**A search over the biaxial strain in the (001) plane for the volume per atom of MnFePd6 (P4/mmm)**

The aim of this search is to find the biaxial strain in the (001) plane at which the volume per atom of MnFePd6 (P4/mmm) reaches 14.19 Å³, within 0.02 Å³. The question is answered with PBEsol calculations in VASP. The calculations are possible at the settings -1.5, -0.75, 0, +0.75 and +1.5 % and at no others.

At 0 %, the first run gives a value of 14.12 Å³.

Stretching a crystal usually gives it more volume, as is known from physics. With the current value too low, this fixes the side on which the next setting lies, and +0.75 % was therefore run. Its result was 14.20 Å³.

This is within the tolerance, and the search ends here after two runs.